The aim is to identify which of 10 crystals that contain molybdenum has a volume per atom of 24.6 Å³, within 0.3 Å³. The volume per atom is calculated for one candidate at a time with rev-vdW-DF2 in VASP 6.6.1.

Known values of the mean atomic mass for all candidates are given in the following table.

| candidate | mean atomic mass (u) |
|---|---|
| ReMoTe4 (Cm) | 132.1 |
| Mo4Te2Se3S3 (Pm) | 81.0 |
| Mo4Te5SeS2 (Cm) | 97.1 |
| Mo2Sn2Te5Se3 (P3m1) | 108.7 |
| Mo4Te5Se2S (Cm) | 101.0 |
| WMo3Te7Se (P3m1) | 120.3 |
| WMoP2Cl2 (P-6m2) | 68.8 |
| TiMoTe2S2 (P3m1) | 77.2 |
| TiMo3Se4S4 (Pmm2) | 65.0 |
| VMoCl4 (P2/m) | 48.1 |

In earlier results for crystals that contain molybdenum, the mean atomic mass and the volume per atom mostly rise together: a higher mean atomic mass goes with a larger volume per atom. This trend is used in selecting the next candidate. Starting with TiMoTe2S2, a value of 22.0 Å³ was obtained. To bring the value up, the next pick had a higher mean atomic mass. It was Mo4Te5Se2S, whose mean atomic mass was 101.0 u, and the result was 23.2 Å³. A linear estimate from the last two points places the target near a mean atomic mass of 128.8 u. The closest remaining candidate is ReMoTe4, at 132.1 u, which yielded 25.8 Å³. A straight line through the last two results put the target at a mean atomic mass of about 117.7 u. Of the remaining candidates, WMo3Te7Se came nearest (120.3 u) and gave 24.7 Å³. This is within the tolerance of the target, so this crystal is the one sought, and the search was ended after four runs.